## Which strain along [0001] under uniaxial stress gives Ga7P3N4 (R3m) the desired mean nearest-neighbour distance

Target: a mean nearest-neighbour distance of 2.0736 Å for Ga7P3N4 (R3m), within 0.0010 Å. Setting: strain along [0001] under uniaxial stress. Method: PET-OMAD-S in UPET 0.3.1. Calculations are available only at 0, +1, +2 and +3 %.

We start at 0 %. This gives 2.0598 Å. So far the value is too low. The next setting is +1 %, chosen because stretching a crystal usually moves its atoms apart. It gives 2.0668 Å. A straight line through the last two points meets the target near +2.0 %. We take +2 %, the nearest setting, which gives 2.0736 Å. This is within the tolerance of the target, so the search stops.